Here we search for one setting. What strain along [001] under uniaxial stress brings the c-axis Drude plasma energy of Ga2Au (antifluorite) to 7.45 eV? We accept any result within 0.02 eV. The runs use GPAW with PBEsol. The available settings are -2.4, -1.2, +1.2 and +2.4 %. No values in between can be computed here.

Our starting point is +2.4 %. There the value is 7.92 eV. The first run sat at the edge of the available settings. Its result was too high, so every remaining candidate lies on one side. We try -1.2 % and get 7.61 eV.

A linear estimate from the last two runs puts the target near -3.1 %. We take the closest setting we have, -2.4 %. The result is 7.44 eV. This is close enough. At -2.4 % we get 7.44 eV, which meets the target. We needed three runs.